At which biaxial strain in the (0001) plane does Ti7V (P-6m2) attain a volume per atom of 16.6 Å³, within 0.1 Å³? PBEsol calculations in GPAW address this. The accessible settings are limited to -1, 0, +1 and +2 %.

At 0 %, the initial calculation yields 16.3 Å³. The value so far is too low. Since stretching a crystal usually gives it more volume, the next run uses +1 % and gives 16.4 Å³.

Moving further in the same direction, we run at +2 % and obtain 16.6 Å³. Since this matches the target of 16.6 Å³ within the tolerance, no further runs are needed.